**Adjustment of biaxial strain in the (0001) plane to reach a set strain normal to the plane for Al4C3 (R-3m)**

For Al4C3 (R-3m), the biaxial strain in the (0001) plane giving a strain normal to the plane of 0.25 %, to within 0.05 %, was sought through a series of calculations with PBE in VASP 6.6.1. The runs were restricted to the following settings: -1.6, -0.8, +0.8 and +1.6 %.

The run at +0.8 % came first and gave -0.23 %. It was known that a crystal that is stretched in a plane usually gets thinner across it. As the value was too low, -0.8 % was chosen next, and it gave 0.24 %. The result lay within the tolerance around the target of 0.25 %, so no further run was made.